The question here is which of 8 crystals of two elements has a minimum direct gap of 6.4 eV, within 0.2 eV. We calculate the minimum direct gap one candidate at a time, with vdW-DF-cx in Quantum ESPRESSO 7.5. The geometries going into these calculations come from a prior relaxation with r2SCAN.

To guide the choice, here is the known mean atomic mass of each candidate.

\begin{tabular}{lrr}
\hline
candidate & structure & mean atomic mass (u) \\
\hline
CaF2 & Pmc2\_1 & 26 \\
CO2 & P6\_222 & 15 \\
WO3 & P6/mmm & 58 \\
CO2 & rutile & 15 \\
BSb & zinc blende & 66 \\
CO2 & P3\_121 & 15 \\
CdTe & wurtzite & 120 \\
PbTe & rock salt & 167 \\
\hline
\end{tabular}

In earlier results for crystals of two elements, the minimum direct gap was mostly smaller where the mean atomic mass was higher. We use that to pick the next candidate. Our first calculation is for WO3, with a result of 1.4 eV. The result is below the target. Next is CO2 (P6_222), whose mean atomic mass is lower at 15 u, and it comes out at 6.5 eV. That matches 6.4 eV within the tolerance, so this crystal is the one, found after two runs.